The density of TaNbRu6 (P4/mmm) as a function of biaxial strain in the (001) plane

This section determines the biaxial strain in the (001) plane at which TaNbRu6 (P4/mmm) attains a density of 13.18 g/cm³, within 0.02 g/cm³, using LDA calculations carried out in VASP. Calculations are available at -1.6, -0.8, 0, +0.8 and +1.6 % and at no other settings.

The first run, at 0 %, gives 12.98 g/cm³. It is known that stretching a crystal usually lowers its density. Given a value that is too low, the search turns to −0.8 %, where the result is 13.07 g/cm³. The linear estimate from the last two runs is about −1.78 %, and the nearest available setting, −1.6 %, yields 13.17 g/cm³. The target of 13.18 g/cm³ is thereby met within the tolerance, after three runs in all.